Search over the biaxial strain in the (110) plane for Si2Sn (I4/mmm), target density 5.331 g/cm³, tolerance 0.010 g/cm³. Method PBEsol, program GPAW 26.7.0. Available settings for the runs: -2.25, -1.5, -0.75 and 0 %. No other values can be run.

Starting at 0 %, the result is 5.138 g/cm³. Current value: too low. Since stretching a crystal usually lowers its density, the next setting is −1.5 %. Result: 5.277 g/cm³.

A straight line through the last two runs reaches the target at about −2.08 %. Nearest available setting −2.25 %: 5.337 g/cm³. That meets the target 5.331 g/cm³ within tolerance. Search stopped after three runs.

For reference, the full sequence of runs is tabulated below.

```
strain (%)  density (g/cm³)
0                     5.138
−1.5                  5.277
−2.25                 5.337
```